The aim is to find the thickness of a film with (100) faces that brings the density of states near the Fermi level of NbW2Mo3 (C2/m) to 1.382 states/eV per atom, within 0.040 states/eV per atom. This is done by a sequence of calculations with PBEsol in the unnamed plane-wave code. The settings open to calculation are restricted to 4.7, 9.5, 14.2 and 19 Å.

A first calculation is made at 9.5 Å, giving 0.807 states/eV per atom. Because the value is too low and the direction of the required change is not yet known, a second calculation is performed at 4.7 Å. The result is 1.362 states/eV per atom. This value lies within the tolerance of the target, so the search is concluded after two runs.